Sought: a crystal, out of 16 crystals that contain rubidium, whose electronic permittivity is within 0.100 of 2.400. Method: PBE. Program: Quantum ESPRESSO. One candidate per run.

The candidates and their band gap, taken from earlier calculations:

```
candidate         structure  band gap (eV)
Rb3BrCl2              P-6m2            4.2
RbCl              rock salt            4.8
CsRbZrCl6             F-43m            3.6
Rb2PdC2               P-3m1            1.5
Rb4PdPtC4              C2/m            1.3
RbMgF3     cubic perovskite            6.9
RbNaH2               P4/mmm            2.1
Rb2TeBr6              Fm-3m            2.1
RbKCa2F6              Fm-3m            6.3
RbCa4AsO3             P-6m2            1.3
CsRbClF                P4mm            4.8
RbKHgO2                I4mm            2.2
RbKIBr               P4/mmm            4.0
RbMgScN2              P-4m2            1.3
Rb2GeF6               P-3m1            5.8
RbH               rock salt            2.9
```

In earlier results for crystals that contain rubidium, band gap and electronic permittivity mostly move in opposite directions, with a larger band gap corresponding to a lower electronic permittivity. Candidates are chosen accordingly. Starting with RbKCa2F6 gives 2.074. This is too low, so a crystal with a smaller band gap is next: Rb2GeF6, with a band gap of 5.8 eV. It gives 2.071. For Rb2GeF6 the value departs from the target despite its band gap. Factors other than band gap play a role, and the search goes on. Since the result falls short of the target, the search turns to RbCl, whose band gap is smaller, at 4.8 eV. Its result is 2.283. A straight line through the last two results puts the target at a band gap of about 4.2 eV. Of the remaining candidates, Rb3BrCl2 comes nearest (4.2 eV). It gives 2.358. This meets the target within the tolerance, and the search among the crystals ends here.